Tuning the density of Ba2CaWS6 (I4/m) by biaxial strain in the (001) plane

Task: find the biaxial strain in the (001) plane at which Ba2CaWS6 (I4/m) has a density of 4.63 g/cm³ (tolerance 0.01 g/cm³). Method: PBE, in CP2K. The admissible settings are -3, -2, -1 and 0 %, and no others.

The first run is at -3 % and gives 4.69 g/cm³.

It is known that stretching a crystal usually lowers its density. With the value too high, the search moves to -2 %, which gives 4.63 g/cm³. This is close enough to the target, and the search ends here after two runs.